## Screening point defects in crystals that contain indium for a wanted defect formation energy

This search goes through 13 point defects in crystals that contain indium to find one with a defect formation energy of 3.8 eV, within 0.3 eV. The defect formation energy is calculated for one candidate at a time, using PBE in VASP. From previous calculations, we already know the outward shift of the neighbours of every candidate. They are listed below.

| candidate | crystal structure | defect | mean outward shift of neighbours (Å) |
|---|---|---|---|
| GaInO3 | R3c | Ga vacancy, cell of 39 atoms | 0.22 |
| Al2Ga3InN6 | P3m1 | N vacancy (site 1 of 6), cell of 35 atoms | -0.04 |
| GaIn3Sb2As2 | R3m | As-on-In antisite (next to 3 As and 1 Sb), cell of 32 atoms | -0.04 |
| In2CdO4 | spinel | In-on-Cd antisite, cell of 28 atoms | -0.08 |
| GaIn3As3P | Pm | Ga-on-As antisite (site 3 of 3), cell of 32 atoms | 0.00 |
| Al2In3As3P2 | R3m | In-on-Al antisite (next to 3 As and 1 P), cell of 30 atoms | 0.14 |
| YSc2InN4 | P4mm | N vacancy (next to 1 In, 1 Sc and 4 Y), cell of 31 atoms | 0.03 |
| InAu2SnSb2 | R3m | Au-on-Sn antisite, cell of 24 atoms | -0.05 |
| Ga3InO6 | Cm | O vacancy (site 2 of 6), cell of 29 atoms | -0.06 |
| InPt5P | P4/mmm | In-on-P antisite, cell of 28 atoms | 0.15 |
| InPt6Sb | P4/mmm | In vacancy, cell of 31 atoms | -0.08 |
| AlGa6InN8 | P-42m | Ga vacancy (site 2 of 3), cell of 31 atoms | 0.28 |
| Al5Ga2InN8 | P-42m | In-on-Al antisite (site 2 of 2), cell of 32 atoms | 0.20 |

To choose among the candidates, we lean on earlier results for point defects in crystals that contain indium. In those, a larger outward shift of the neighbours mostly came with a higher defect formation energy. Starting with the Au-on-Sn antisite in InAu2SnSb2, we get 0.1 eV. The result is below the target, so we move to a larger outward shift of the neighbours and try the In-on-P antisite in InPt5P, at 0.15 Å. It gives 1.9 eV. Too low, so the next candidate should have a larger outward shift of the neighbours. We take the Ga vacancy in GaInO3 (0.22 Å) and get 8.4 eV. The result is above the target, so we move to a smaller outward shift of the neighbours and try the In-on-Al antisite in Al5Ga2InN8, at 0.20 Å. It gives 3.7 eV. So this crystal matches within the tolerance, and the search stops here.